# Selection from films that contain chlorine by electron affinity

To identify which of 13 films that contain chlorine reaches an electron affinity of 2.99 eV within 0.10 eV, the electron affinity is calculated candidate by candidate with PBE0@PBE as implemented in GPAW 26.7.0. Prior to these calculations, the structures were relaxed with PBEsol.

Values of the band gap are available from earlier calculations for all candidates and are collected in the table below.

| candidate | crystal structure | film | band gap (eV) |
|---|---|---|---|
| AgCl(001) | – | 11 Å, Ag at the surface | 3.3 |
| Rb2K3Cl5(010) | C2/m | 5.3 Å | 6.2 |
| Mg2PCl(11-20) | P-6m2 | 11.2 Å | 3.1 |
| KAgCl2(001) | – | 11 Å, K at the surface | 3.8 |
| RbBa2PCl2(11-20) | P-6m2 | 8.9 Å | 2.2 |
| Na2BrCl(110) | P4/mmm | 5.8 Å | 6.7 |
| BaHCl(100) | – | 9 Å, Ba at the surface | 5.4 |
| K2PtCl6(110) | Fm-3m | 10.3 Å | 4.0 |
| RbKCl2(11-20) | R-3m | 11.3 Å | 6.3 |
| ZnCl2(100) | Pna2_1 | 9.6 Å | 5.5 |
| RbCl(001) | rock salt | 13.1 Å | 6.8 |
| BaSrH2Cl2(100) | – | 9 Å, Sr at the surface | 5.9 |
| CsMgCl3(10-10) | P6_3/mmc | 12.5 Å | 7.2 |

Earlier results indicate that, within films that contain chlorine, the electron affinity mostly falls as the band gap rises: those with a larger band gap have a smaller electron affinity. The search was directed on this basis. The first crystal examined is BaSrH2Cl2(100), and its electron affinity is 0.85 eV. To raise the result, a crystal with a smaller band gap is selected: AgCl(001) (3.3 eV). Its calculation yields 3.64 eV. The result lies above the target. Accordingly, K2PtCl6(110), whose band gap of 4.0 eV is larger, is calculated next and gives 4.46 eV. The rule of thumb is not borne out by K2PtCl6(110), whose result lies further from the target. Factors other than the band gap are evidently involved, and further candidates are calculated. To lower the result, a crystal with a larger band gap is selected: ZnCl2(100) (5.5 eV). Its calculation yields 3.06 eV. This crystal meets the target within the tolerance and is thus the one being looked for.